For Ga3AlN4 (P3m1), the aim is a band gap of 3.416 eV, within 0.005 eV. The question is what strain along [0001] under uniaxial stress gets there, and G0W0@PBE calculations in VASP answer it. Before these calculations, the crystal structures had been relaxed with PBE. Here the choice is restricted: a run can be set up at -2.25, -1.5, -0.75 and 0 %, but nowhere else.

The first run, at 0 %, gives 3.333 eV. With the first run at a limit of the range and its value too low, the remaining candidates all lie on one side. Trying −1.5 % next gives 3.414 eV. That is within the tolerance, so the search ends after two runs.